You wanted to know at which biaxial strain in the (0001) plane In6Sb2As3P (P3m1) has a volume per atom of 24.931 Å³, to within 0.050 Å³. I ran PBE in the unnamed code at several settings to find out. Keep in mind that the calculations can only be done at -2.4, -1.2, 0, +1.2 and +2.4 %.

The first run, at 0 %, gave 25.098 Å³. With the current value too high, and given that stretching a crystal usually gives it more volume, the sensible next step was -2.4 %. It produced 24.557 Å³. Going by a straight line through the last two points, about -0.7 % should hit the target. The nearest setting, -1.2 %, gave 24.840 Å³. Neither of the adjacent settings -1.2 % and 0 % gets within the tolerance, although 24.931 Å³ lies between what they give. The best of them is -1.2 %, with 24.840 Å³. By linear interpolation the target would be reached at about -0.8 %, which is not one of the available settings.